We look for the thickness of a film with (001) faces that brings the mean nearest-neighbour distance of WC (Cmcm) to 2.0410 Å (tolerance 0.0020 Å), using PBEsol in GPAW 26.7.0. Runs are possible only at 4.5, 5.9, 7.4 and 8.9 Å.

The first try uses 4.5 Å and yields 1.9998 Å. The first run uses the setting at one end of the range and gives a value that is too low. Only settings on one side remain, so 7.4 Å comes next. It gives 2.0409 Å. The value falls within the tolerance. No further run is needed.